Using VASP and PBE, we sought the share of Ge replaced by Si at which the lattice parameter a of Ge2CSO (Cc) comes to 9.3889 Å, with a tolerance of 0.0200 Å. Runs are available only at 0, 25, 50, 75 and 100 %.

First result: 9.4875 Å, at 75 %. This exceeds the target, but a single run cannot show the direction. At 50 %, the second run yields 9.5907 Å. A straight line through the last two runs reaches the target near 99 %. The nearest available setting, 100 %, gives 9.3754 Å. The target, 9.3889 Å, is met within tolerance, and the search ends.